Among 11 crystals that contain magnesium, the aim was a minimum direct gap of 2.8 eV to within 0.2 eV. Each candidate was calculated in turn with HSE06 in VASP. All structures had first been relaxed with PBEsol. The mean atomic mass was already known for each candidate and is listed below.

| candidate | mean atomic mass (u) |
|---|---|
| MgZnTe2 (P-4m2) | 86 |
| BaMgHfTiO6 (F-43m) | 48 |
| SrMgF4 (P4/mmm) | 31 |
| MgHgTe2 (P3m1) | 120 |
| CaMgAsI (Pmm2) | 67 |
| MgCdC2O6 (R-3) | 26 |
| LaMgScO4 (I4mm) | 39 |
| MgCd4Te5 (R3m) | 111 |
| MgSc2ZrO6 (P2_1/c) | 30 |
| MgHg2Te2Se (Imm2) | 127 |
| SrMgFeH6 (F-43m) | 19 |

Among crystals that contain magnesium, earlier results had shown that the minimum direct gap was mostly smaller where the mean atomic mass was higher. We used this to pick candidates.

The search began with MgHgTe2, at 1.0 eV. The value fell short of the target, so we moved to a lower mean atomic mass and took MgZnTe2 (86 u), which gave 2.5 eV. Following a straight line through the last two points to a mean atomic mass of about 79 u, we chose CaMgAsI (67 u). The result was 2.1 eV. CaMgAsI did not follow the rule of thumb, and its result moved away from the target. The mean atomic mass was clearly not all that mattered, and we kept going. Since the result was too low, we chose BaMgHfTiO6, with a lower mean atomic mass of 48 u. It gave 2.9 eV. With this result the crystal was identified, and the search was complete.